# Tuning the electron affinity of MgCl2 (CdI2 type) through the number of layers

The aim of this part of the work was to locate the number of layers for which the electron affinity of MgCl2 (CdI2 type) equals 2.61 eV within a tolerance of 0.01 eV. The calculations were carried out with rVV10 in Quantum ESPRESSO. Structural relaxation had been carried out separately with PBE+D3(BJ) before the properties were computed. Since runs are possible only at 1, 2, 3 and 4 layers, the answer is restricted to these values.

Starting at 1 layer, we obtain 2.34 eV. The opening run used an extreme setting and fell short of the target. This left settings on only one side to test, so 3 layers was tried next and yielded 2.57 eV. The last step moved the value in the right direction but not far enough, so we continued to 4 layers, which gives 2.61 eV. This value lies within the tolerance, so the search was complete after three runs.